The question here is which of 14 crystals of space group Cc that contain oxygen has a minimum direct gap of 1.80 eV, within 0.20 eV. We calculate the minimum direct gap for one candidate at a time with r2SCAN in VASP.

The table below lists the mean nearest-neighbour distance for each candidate, as found in earlier calculations.

| candidate | mean nearest-neighbour distance (Å) |
|---|---|
| SnO2 | 1.940 |
| PNO | 1.567 |
| Na4PbO3 | 2.217 |
| Ca2YNbO6 | 2.067 |
| YNbZn2O6 | 1.958 |
| TiRuO3 | 1.962 |
| SiO2 | 1.608 |
| GeO2 | 1.740 |
| TiGeN2O | 1.801 |
| HfSnO4 | 1.925 |
| Na4GeO3 | 2.066 |
| Ti2N2O | 1.890 |
| Mg2GeSnO6 | 1.868 |
| NbCuO3 | 1.938 |

To choose among the candidates, we lean on earlier results for crystals of space group Cc that contain oxygen. In those, a larger mean nearest-neighbour distance mostly came with a smaller minimum direct gap.

We start with TiGeN2O, which gives 3.06 eV. That is too high. The next candidate, NbCuO3, has a larger mean nearest-neighbour distance (1.938 Å) and gives 1.09 eV. From the last two results, a straight line suggests a mean nearest-neighbour distance of about 1.889 Å. Among the remaining crystals, Ti2N2O with 1.890 Å is closest. It gives 1.71 eV. The result falls inside the tolerance, so this crystal is the one we were after.